### Locating a chosen maximum zone-centre phonon frequency without LO shift among crystals of the Cu3Au type

Among 13 crystals of the Cu3Au type, we seek one with a maximum zone-centre phonon frequency without LO shift of 75.5 cm⁻¹ within 5.0 cm⁻¹. The calculations use SevenNet-0 as implemented in SevenNet, one candidate at a time.

For each candidate, the volume per atom is known from previous calculations. These values are shown below.

| candidate | volume per atom (Å³) |
|---|---|
| TaRh3 | 14.9 |
| ThPb3 | 29.9 |
| GaPt3 | 15.4 |
| TiCu3 | 12.6 |
| TaCo3 | 12.1 |
| Ni3Si | 10.7 |
| Fe3Pt | 13.1 |
| ThPt3 | 19.1 |
| Ni3Sb | 12.9 |
| TiNi3 | 11.7 |
| InPt3 | 16.6 |
| Cu3Pt | 12.9 |
| TaHg3 | 20.8 |

Previous results on crystals of the Cu3Au type indicate that the maximum zone-centre phonon frequency without LO shift is mostly lower where the volume per atom is larger. The search relies on this trend. Ni3Sb is calculated first. The result is 196.4 cm⁻¹. The result is too high. We therefore pick a crystal with a larger volume per atom: TaHg3, at 20.8 Å³. It gives 122.2 cm⁻¹. This exceeds the target. The next candidate has a larger volume per atom. We choose ThPb3, with 29.9 Å³, which yields 73.0 cm⁻¹. With this result inside the tolerance, the search identifies this crystal and stops.